Which of 11 indium-doped crystals has a change in volume per atom of 1.627 %, within 0.200 %? To answer this, candidates are calculated one after another using PBE in Quantum ESPRESSO.

Earlier calculations give the following values of distance to the site's neighbours for the candidates.

```
candidate  crystal structure                      defect  mean distance to neighbours (Å)
SiGeSn2                  R3m  In-doped, cell of 28 atoms                            2.727
CoNiSi4                 R-3m  In-doped, cell of 24 atoms                            2.639
CdPtF6                   R-3  In-doped, cell of 32 atoms                            2.133
CaAlF5                  C2/c  In-doped, cell of 28 atoms                            2.081
AlPt3             Cu3Au type  In-doped, cell of 32 atoms                            2.836
ZnCdSe2                  R3m  In-doped, cell of 28 atoms                            2.745
IrRu                    R-3m  In-doped, cell of 32 atoms                            2.788
ZnCu               CsCl type  In-doped, cell of 32 atoms                            2.662
HfGeO4                  Cmmm  In-doped, cell of 24 atoms                            2.177
ZnCd2S3                 P3m1  In-doped, cell of 24 atoms                            2.564
Si3GeO8                 Cmmm  In-doped, cell of 24 atoms                            2.071
```

In earlier work on indium-doped crystals, those with a larger distance to the site's neighbours were mostly found to have a smaller change in volume per atom. Candidates are picked with this in mind. A first calculation, for In-doped CaAlF5, returns 5.122 %. This is too high, so a crystal with a larger distance to the site's neighbours comes next: In-doped ZnCd2S3, whose distance to the site's neighbours is 2.564 Å. It gives 1.680 %. That matches the target of 1.627 % to within tolerance, so this crystal is the one sought, found after two runs.